Candidates: 16 films with (11-20) faces. Target electron affinity: 4.26 eV, within 0.10 eV. Method: PBE in VASP, one candidate at a time. The structures were relaxed beforehand with PBEsol. Earlier calculations supply the band gap for each candidate. The table below gives them.

| candidate | crystal structure | film | band gap (eV) |
|---|---|---|---|
| La3YO6(11-20) | P3m1 | 7.7 Å | 2.780 |
| BaTaSbO6(11-20) | P312 | 5.4 Å | 2.580 |
| NaAgBrCl(11-20) | R3m | 8.1 Å | 2.402 |
| LiTaO3(11-20) | R3c | 5.1 Å | 3.951 |
| LaCuO2(11-20) | R-3m | 5.7 Å | 1.740 |
| Li4PCl(11-20) | R-3m | 8.4 Å | 1.412 |
| Ge2SnS3(11-20) | P3m1 | 7.7 Å | 0.898 |
| HgTe(11-20) | wurtzite | 11.5 Å | 0.628 |
| Si2Ge3Sn(11-20) | P3m1 | 6.1 Å, H-capped | 1.466 |
| AlTlAsP(11-20) | P3m1 | 8.2 Å | 1.204 |
| Na2HCl(11-20) | R-3m | 7.4 Å | 3.319 |
| SnGeSiC(11-20) | R3m | 7.5 Å | 0.146 |
| Mg2ZnCdO4(11-20) | P3m1 | 8.3 Å | 1.639 |
| Mg2Zn2TeSe3(11-20) | – | 8 Å, Te at the surface | 2.223 |
| CdSiN2(11-20) | R3m | 6.3 Å | 0.732 |
| CdHg2S3(11-20) | P3m1 | 8.3 Å | 1.038 |

Earlier results cover films with (11-20) faces. In these, the electron affinity is mostly smaller where the band gap is larger. The search uses this as a guide.

The search starts with Si2Ge3Sn(11-20). The result is 3.22 eV. This undershoots. The search turns to HgTe(11-20), whose band gap is smaller at 0.628 eV. The result is 4.30 eV. This crystal meets the target of 4.26 eV. The search stops.